At what biaxial strain in the (100) plane does the density of WSnO5 (Pmc2_1) reach 5.46 g/cm³, to within 0.02 g/cm³? We answer this with PBE calculations in SIESTA. Calculations are available only at 0, +1, +2 and +3 %, so the answer has to be one of these settings.

A first calculation at +2 % yields 5.25 g/cm³. Because stretching a crystal usually lowers its density and the current value is too low, the search moves to 0 %. The result there is 5.47 g/cm³. We have thus reached 5.46 g/cm³ within the tolerance, and the search finishes here.